I looked for the thickness of a film with (001) faces at which the band gap of Na4SnS4 (P-42_1c) hits 2.10 eV (tolerance 0.01 eV), using PBEsol in GPAW 26.7.0. Runs are only available at 3.5, 6.9, 10.4 and 13.9 Å.

A first run at 13.9 Å gives 2.06 eV.

Since the starting run used an extreme setting and fell short, everything left lies on one side of it. 10.4 Å is next and gives 2.11 eV.

That is within the tolerance, so the search stops here.